Calculations with PBEsol, performed in Quantum ESPRESSO 7.5, are used to find the pressure that brings the mean nearest-neighbour distance of MnCoS (half-Heusler) to 2.296 Å within 0.003 Å. Runs can be carried out at 0, 1.5, 3 and 6 GPa and at no other settings.

Starting at 3 GPa, the calculation yields 2.301 Å.

It is known that pressure usually brings the atoms closer together. With the value so far too high, 6 GPa was therefore calculated next, giving 2.288 Å.

The search was ended without a match. Although 2.296 Å lies between the results of 3 GPa and 6 GPa, adjacent in the set of available settings, both deviate by more than the tolerance. The nearest value, 2.301 Å, was obtained with 3 GPa, and interpolation places the target at about 4.2 GPa.